We want the pressure at which LiNbO3 (R-3c) has a band gap of 3.13 eV. A deviation of up to 0.01 eV is acceptable. The calculations use r2SCAN in the unnamed plane-wave code. Runs are available only at -2, -1, 0, 0.3, 0.7, 1.5, 3, 7.5 and 10 GPa.

The first run, at 1.5 GPa, gives 3.01 eV. This value is too low. One run does not show which way to go. So a second run is made at 0 GPa, and it gives 2.97 eV. A straight line through the last two runs reaches the target at about 6.00 GPa. The nearest available setting is 7.5 GPa. It gives 3.11 eV. The value moved toward the target but did not reach it. We continue to 10 GPa, which gives 3.13 eV. The target was 3.13 eV. This result lies within the tolerance, so we stop after four runs.